### Finding the biaxial strain in the (0001) plane at which GeSn2Se6 (P-31m) reaches a target volume per atom

Using GPAW 26.7.0 with r2SCAN+D3(BJ), we search for the biaxial strain in the (0001) plane that gives GeSn2Se6 (P-31m) a volume per atom of 25.524 Å³, accepting any result within 0.050 Å³ of this value. Only the settings -1.2, 0, +1.2 and +2.4 % are admissible in the runs, which means that the search proceeds over these values alone.

Starting at 0 %, we obtain 25.169 Å³. As the current result is too low and stretching a crystal usually gives it more volume, the search continues on the side this indicates, with +2.4 %. That run gives 25.840 Å³. The linear estimate from the last two runs places the target at roughly +1.3 %, so the next run is made at +1.2 %, the nearest setting available. It gives 25.519 Å³. The result therefore agrees with the target of 25.524 Å³ within the tolerance, and no further runs are needed.